Here the question is which crystal among 10 crystals that contain chlorine reaches a band gap of 1.710 eV, within 0.090 eV. We calculate the band gap candidate by candidate with optB88-vdW in CP2K. For every candidate the formation energy is known from earlier calculations, and the table below summarises these values.

```
candidate	structure	formation energy (eV/atom)
CuAgTcCl6	R3	-0.7729
Ti2BrN2Cl	Pmm2	-1.7920
KInBrCl	Amm2	-1.5665
Cs2AgSbCl6	Fm-3m	-1.5542
SnCl4	C2/c	-1.0378
CsRbNaYCl6	F-43m	-2.4393
ZrHfBr3Cl5	P1	-2.0026
La2I3Cl3	Amm2	-2.3183
Ca2CdSnCl8	P4mm	-1.8057
NbSbCl8	Cmmm	-1.1649
```

Earlier results for crystals that contain chlorine show that those with a higher formation energy mostly have a smaller band gap, and we use this to guide the choice of candidates.

The first candidate is NbSbCl8, and the calculation gives 1.028 eV.

Too low. A crystal with a lower formation energy should bring us closer, so we try Cs2AgSbCl6 with -1.5542 eV/atom, which gives 1.334 eV.

A straight line through the last two results puts the target at a formation energy of about -2.0326 eV/atom. Of the candidates left, ZrHfBr3Cl5 is closest, at -2.0026 eV/atom. It gives 2.945 eV.

A straight line through the last two results puts the target at a formation energy of about -1.6589 eV/atom. Nearest remaining: KInBrCl (-1.5665 eV/atom), which gives 1.674 eV.

This matches the target of 1.710 eV, so the search stops after four runs.